Among 11 crystals that contain gallium, a crystal with a minimum direct gap of 0.80 eV, within 0.20 eV, was sought. Candidates were calculated one after another with HSE06@PBE in GPAW 26.7.0. The crystal structures had been relaxed beforehand with PBE. The known values of mean atomic mass for the candidates were:

```
candidate         mean atomic mass (u)
CsGaF4 (I-4m2)                    46.4
Al3GaIn2Sb6 (Cm)                  92.6
Ga3AlN4 (P3m1)                    36.5
Al2GaSb2As (Pm)                   73.7
Ga2CS (P3m1)                      45.9
AlGa3As3P (Amm2)                  61.5
AlGa4As4P (Cm)                    63.7
GaAlSb2 (P-4m2)                   85.1
Ga2InN3 (Imm2)                    49.4
AlGa3In2N6 (Pm)                   45.8
Ga3PO7 (R3m)                      32.0
```

The choice of candidates followed earlier results for crystals that contain gallium, in which a higher mean atomic mass mostly came with a smaller minimum direct gap.

The first candidate, AlGa3As3P, gave a minimum direct gap of 1.43 eV. The result exceeded the target, and AlGa4As4P, whose mean atomic mass was 63.7 u, was chosen for its higher mean atomic mass. It gave 1.46 eV. Contrary to the rule of thumb, AlGa4As4P gave a result further from the target. The mean atomic mass evidently did not decide everything, and the search continued. Since the value was above the target, the search moved to a higher mean atomic mass with Al2GaSb2As, at 73.7 u, which gave 1.05 eV. Following a straight line through the two latest results, the target lay at a mean atomic mass of about 79.8 u. GaAlSb2, at 85.1 u, was the nearest of those left and gave 0.93 eV. This crystal met the tolerance, and the search stopped after four runs.